In this exercise, the maximum zone-centre phonon frequency without LO shift of 16 crystals of three elements is calculated one at a time with PBEsol in VASP until one comes within 30 cm⁻¹ of 415 cm⁻¹.

Earlier calculations give the mean nearest-neighbour distance of each candidate, listed in the table below.

```
candidate  structure  mean nearest-neighbour distance (Å)
MgZn5S6         P3m1                               2.3276
Ba2RuH6        Fm-3m                               1.9649
Zr2Hf3N5      I4/mmm                               2.2379
HfWSi           Pnma                               2.5696
LaAsO4        I4_1/a                               1.8457
FeOs2Sn      Heusler                               2.6788
Y2Sc3N5       I4/mmm                               2.2590
ZnCoF4          Cmmm                               2.0086
LuInPd2      Heusler                               2.8660
NbGaFe2      Heusler                               2.5297
Cd3HgTe4        P3m1                               2.8130
Cs2HgSe      Heusler                               3.6619
Pb2TeSe          R3m                               2.9343
ZrZnCu2      Heusler                               2.6538
TiRuO4        P2_1/c                               1.9650
Be4Te3O        P-43m                               2.0269
```

Earlier results for crystals of three elements show that those with a larger mean nearest-neighbour distance mostly have a lower maximum zone-centre phonon frequency without LO shift, and this guides the choice.

The first candidate is LuInPd2, with a maximum zone-centre phonon frequency without LO shift of 141 cm⁻¹.

That is too low, so the next candidate should have a smaller mean nearest-neighbour distance: NbGaFe2, with 2.5297 Å. It gives 280 cm⁻¹.

The last two results, joined by a straight line, point to a mean nearest-neighbour distance of about 2.2031 Å. Of those left, Zr2Hf3N5 with 2.2379 Å is nearest. It yields 539 cm⁻¹.

A straight line through the last two results puts the target at a mean nearest-neighbour distance of about 2.3776 Å. Among the candidates left, MgZn5S6 comes nearest (2.3276 Å), and it gives 400 cm⁻¹.

The search among the candidates therefore ends with this crystal, whose result lies within the tolerance.